There are 15 crystals that contain calcium to choose from. We want one whose band gap is 6.70 eV, to within 0.30 eV. The band gap is calculated for each candidate in turn, with CP2K at the PBE level.

The table below shows the formation energy for each candidate. These values come from earlier calculations.

```
candidate           formation energy (eV/atom)
Ca2VGeO6 (P4/mmm)                       −2.388
Ca2TiSnO6 (I4/m)                        −2.582
Ca2WSeO8 (I-4)                          −2.109
CaLiP (P-62m)                           −1.063
CaCdF4 (Pmmn)                           −3.044
SrCaTiRuO6 (P4mm)                       −2.441
CaLi3MnP3 (R-3)                         −0.657
CaZnO2 (P3m1)                           −2.017
SrCaZr2O6 (Cmmm)                        −3.254
CaOsSe3 (I4/mcm)                        −0.483
CaMn5Ir2 (Amm2)                          0.160
SrCaF4 (P4/mmm)                         −3.891
Ca2VInO6 (P2_1/c)                       −2.333
CaLiF3 (Cmcm)                           −3.333
Ca3BPO3 (P6_3/mmc)                      −2.360
```

The choice is guided by earlier results for crystals that contain calcium. They show that a higher formation energy mostly comes with a smaller band gap.

The first candidate is Ca3BPO3. Its band gap comes out as 2.40 eV.

Below target. The next choice is SrCaF4, with a lower formation energy of −3.891 eV/atom. Its result is 6.74 eV.

The result is close enough to the target. So this crystal is the one we wanted.